Among 12 crystals that contain tantalum I want to find one with a formation energy of -2.5547 eV/atom, within 0.1000 eV/atom. The formation energy is computed with PBE in CP2K 2026.2 for one candidate after another.

Earlier calculations give me the mean nearest-neighbour distance for each candidate, as follows.

| candidate | mean nearest-neighbour distance (Å) |
|---|---|
| NaTaO3 (Amm2) | 2.102 |
| LaScTa2O8 (C2) | 1.969 |
| TaAs (I4_1md) | 2.623 |
| TiTaSiC (R3m) | 2.289 |
| ScTaAlAs (Pm) | 2.626 |
| SrTa2PbO6 (P4/mmm) | 2.190 |
| TaRu2 (cubic Laves) | 2.699 |
| Ta2Nb3N5 (Amm2) | 2.219 |
| LiTaO3 (R3c) | 1.947 |
| Ta2ZnMo (Heusler) | 2.787 |
| ZrTaWC3 (P3m1) | 2.227 |
| TaAlCoRu (P4mm) | 2.614 |

Among crystals that contain tantalum, a larger mean nearest-neighbour distance has mostly gone with a higher formation energy in earlier results, so I let that steer the search.

My first choice is NaTaO3, with a result of -2.7243 eV/atom. The result is too low. The next candidate should have a larger mean nearest-neighbour distance, so I take Ta2Nb3N5, with 2.219 Å, and obtain -1.2606 eV/atom. A straight line through the last two results puts the target at a mean nearest-neighbour distance of about 2.116 Å. Of the crystals left, SrTa2PbO6 comes nearest, at 2.190 Å, and it gives -2.5229 eV/atom. This is close enough to the target of -2.5547 eV/atom, so I stop here with this crystal after three runs.